For InCuSe2 (I-42d), I searched for the strain along [001] under uniaxial stress that gives a transverse strain of 0.57 % within 0.08 %, using calculations with PBE in VASP. Runs were possible only at -2, -1, +1 and +2 %, so I had to choose from these values.

For a starting point I chose -2 %. This gave 0.80 %.

Because a crystal that is stretched in one direction usually shrinks across it, and my value was too high, I tried -1 % next and obtained 0.40 %.

I found no setting that works. The neighbouring settings -2 % and -1 % give results on either side of 0.57 %, yet both are outside the tolerance. Of the two, -1 % comes closest with 0.40 %, and a linear estimate puts the target at about -1.4 %.